Find the thickness of a film with (10-10) faces for which the ionisation energy of ZnTe (wurtzite) is 5.055 eV, to within 0.006 eV. The ionisation energy comes from PBE+D3(BJ) calculations in SIESTA. Before these calculations, the structures had been relaxed with PBEsol. The available settings are 3.7, 7.4, 11.1 and 14.8 Å. There are no runs at any other setting.

First run, at 11.1 Å: 5.073 eV. Too high, and one run alone gives no direction. At 3.7 Å the result is 5.229 eV. Wrong direction. We go to 14.8 Å, on the other side, and get 5.059 eV. This lies within the tolerance of the target, and the search is done.